## Looking through crystals that contain gallium for the required bulk modulus

The task is to find, among 13 crystals that contain gallium, a crystal whose bulk modulus is 129 GPa to within 4 GPa. Each candidate is calculated separately using MACE 0.3.16 with MACE-MPA-0.

Earlier calculations already provide the formation energy of each candidate. I list these values here.

```
candidate,structure,formation energy (eV/atom)
CaGa2CdPd,P4/nmm,-0.526
Sr2GaSbO6,P4/mmm,-2.335
AlGaInSb2As,C2,-0.191
Ga2Ni3Ag3,Pmmm,-0.018
Al2Ga2PN3,Pmm2,-0.708
ScGaO3,R-3c,-2.736
MgGa6Pd,P4/mmm,-0.209
Ga6P5N,P31m,-0.364
Al3Ga2Sb4As,R3m,-0.202
Ga2InBiO6,P-3m1,-1.733
AlGaAg2Te4,I-4,-0.357
AlGaIn2Sb4,P-42m,-0.137
AlGa2BAs4,Cm,-0.161
```

Earlier results for crystals that contain gallium indicate that the bulk modulus tends to be lower when the formation energy is higher, so I chose candidates with this in mind.

1. Starting with AlGaIn2Sb4, I get 46 GPa for the bulk modulus.
2. The value is below the target. I therefore chose Ga2InBiO6, with its lower formation energy of -1.733 eV/atom, and got 154 GPa.
3. Above target, so the next candidate is Al2Ga2PN3, with a higher formation energy of -0.708 eV/atom. It gives 131 GPa.

I therefore ended the search here, since this is the crystal I set out to find.